We want the pressure at which NaYZr2O6 (Amm2) has a lattice parameter a of 8.2563 Å. A deviation of up to 0.0040 Å is acceptable. The calculations use PET-OMat-S in UPET. Runs are available only at 0, 1.5, 3 and 6 GPa.

We begin at 0 GPa. The result is 8.2776 Å. At this point the value is too high. A known fact helps here: pressure usually shortens the lattice parameters. It points the search toward 1.5 GPa. The value for 1.5 GPa is 8.2578 Å. This falls within the tolerance. No further runs are needed.